Using GLLB-SC in GPAW 26.7.0, we calculate the band gap of 9 crystals of space group P3m1 one by one until a value of 1.89 eV, within 0.07 eV, is found. All structures used here were relaxed beforehand with r2SCAN.

Each candidate's mean atomic mass is available beforehand and is shown below.

\begin{tabular}{lr}
\hline
candidate & mean atomic mass (u) \\
\hline
Cd3TeSe2 & 103.8 \\
Al3InN4 & 31.5 \\
MgCdTe2 & 98.0 \\
MgZnCd2S4 & 55.3 \\
YScIn2N4 & 52.4 \\
MgCdSe2 & 73.7 \\
Zn3HgS4 & 65.6 \\
ZnS & 48.7 \\
MgCdS2 & 50.2 \\
\hline
\end{tabular}

Among crystals of space group P3m1, a higher mean atomic mass has mostly gone together with a smaller band gap in earlier results, and the choice of candidates is guided by this.

The first candidate is Al3InN4, with a band gap of 2.65 eV. This is too high, so a crystal with a higher mean atomic mass comes next: YScIn2N4, whose mean atomic mass is 52.4 u. It gives 1.85 eV. With this result, the crystal sought has been found, after two runs in total.